Screening crystals of space group C2 that contain phosphorus for a given band gap

Among 10 crystals of space group C2 that contain phosphorus, one with a band gap of 1.85 eV within 0.05 eV is sought. Each candidate is calculated separately using r2SCAN in the unnamed plane-wave code.

Each candidate is listed below with its known mean atomic mass.

| candidate | mean atomic mass (u) |
|---|---|
| Cd2Ge2AsP3 | 67.24 |
| Al2Ga3InP6 | 46.98 |
| Cd2Sn2AsP3 | 78.76 |
| Al3InAs2P2 | 50.94 |
| Mg2Ge2As3P | 56.20 |
| Cu3PSe2S2 | 55.46 |
| Al2Ga4PN5 | 36.16 |
| Cd2Si2AsP3 | 56.10 |
| Al3Ga2P5 | 37.53 |
| GaPSe2S2 | 53.79 |

Among crystals of space group C2 that contain phosphorus, a higher mean atomic mass has mostly gone together with a smaller band gap in earlier results, and the choice was made accordingly.

Starting with Cd2Ge2AsP3, the calculated band gap is 0.95 eV.

Because the result is too low, Al2Ga3InP6 is calculated next, as its mean atomic mass of 46.98 u is lower. It gives 1.88 eV.

This is the crystal being searched for, and the search ends after two runs.